At which thickness of a film with (110) faces does the mean nearest-neighbour distance of MgZnO2 (P4/mmm) reach 2.136 Å, within 0.001 Å? We answer this with calculations using PBE in VASP 6.6.1. Only the following settings can be used in a run: 4.3, 6.4, 8.6 and 10.7 Å.

We start at 4.3 Å. The result is 2.126 Å. The result of the first run, made at the edge of the range of settings, was below the target. This leaves settings on one side only. Of these, 8.6 Å is run next, with the result 2.133 Å. The last step went the right way but not far enough. The next run is further on, at 10.7 Å. It gives 2.136 Å. This lies within the tolerance around the target, and the search is complete after three runs.